This search looks for a crystal with a minimum optical phonon frequency of 40.8 cm⁻¹, within 3.0 cm⁻¹, among 14 crystals of space group C2. Each candidate in turn gets a PET-OMat-S calculation in UPET.

From earlier calculations, the bulk modulus of every candidate is already known:

```
candidate	bulk modulus (GPa)
Pd5Pt3W4	240.9
Mg4Hg2Te4SeS	37.6
HfAg2WO6	59.0
Al2Cu2Se3S	68.6
V2AuRuO7	91.3
Ge7SnPb6	36.5
AlGa2In3Sb6	40.3
HfWSi2Ge2	154.8
Ge4Se5S3	17.1
V2Si3Ge	162.8
Co6AsP	184.3
Al2GaIn2P5	71.6
Al3GaFe2	119.1
In2CoAuSn6	51.4
```

Earlier results for crystals of space group C2 show that those with a higher bulk modulus mostly have a higher minimum optical phonon frequency. This guides the choice of the next candidate.

1. A calculation on Al3GaFe2 opens the search and returns 106.5 cm⁻¹.
2. To bring the result down toward the target, we choose a lower bulk modulus: Ge4Se5S3 with 17.1 GPa, giving 27.4 cm⁻¹.
3. A linear estimate from the last two results points to a bulk modulus near 34.4 GPa. The closest remaining candidate is Ge7SnPb6, at 36.5 GPa, and it yields 36.2 cm⁻¹.
4. We next calculate In2CoAuSn6, whose bulk modulus of 51.4 GPa lies nearest to the estimate of about 46.6 GPa from a straight line through the last two results. It gives 43.5 cm⁻¹.

With 43.5 cm⁻¹, In2CoAuSn6 falls within the tolerance, and the search stops after four runs.